At which share of Ni replaced by Co does the density of states near the Fermi level of MnNi6Pt (Fm-3m) reach 1.39 states/eV per atom, within 0.01 states/eV per atom? This is answered with PW91 calculations in VASP 6.6.1. Geometry relaxation was done separately, with PBEsol. The available settings are limited to 0, 33.3, 66.7, 83.3 and 100 %.

At 33.3 % the result is 1.28 states/eV per atom. This is below the target. To find which way to go, a second run follows at 0 %. It gives 1.20 states/eV per atom.

From a straight line through the two latest results, the target is expected near 79 %. At 83.3 %, the nearest setting available, the result is 1.39 states/eV per atom. The target is 1.39 states/eV per atom, and this result is within tolerance. The search ends after three runs.